Search among 10 films that contain silicon for a work function of 3.051 eV, within 0.050 eV. Each candidate is calculated separately with r2SCAN, using VASP. The following table lists the mean nearest-neighbour distance of each candidate, known from earlier calculations.

```
candidate         crystal structure    film  mean nearest-neighbour distance (Å)
ZrTiSi4(001)                   P2/c   4.3 Å                                 2.46
VWSi4(100)                     Cmmm  11.2 Å                                 2.52
BaSi2(10-11)                 P6/mmm  17.3 Å                                 2.70
HfCoNiSi2(100)               P4/nmm   5.5 Å                                 2.30
Sc2AlSi2(100)                P4/mbm  13.1 Å                                 2.55
ZrIr2MoSi2(100)              Pmn2_1   7.6 Å                                 2.44
TiPtSi2(100)                 Pmn2_1   8.0 Å                                 2.50
CoNiSi3Ge(11-20)                R3m   5.7 Å                                 2.32
CoNiSi2(001)                   P2_1   8.8 Å                                 2.29
NiPtSiGe(010)                P2_1/m   7.1 Å                                 2.31
```

Within films that contain silicon, earlier results show that candidates with a larger mean nearest-neighbour distance mostly have a smaller work function. The next candidate is chosen accordingly.

We start with HfCoNiSi2(100). The result is 4.630 eV. The last result is too high, so the next candidate has a larger mean nearest-neighbour distance: BaSi2(10-11), with 2.70 Å. It gives 3.067 eV. This crystal meets the target 3.051 eV within the tolerance, so it is the one sought. The search ends after two runs.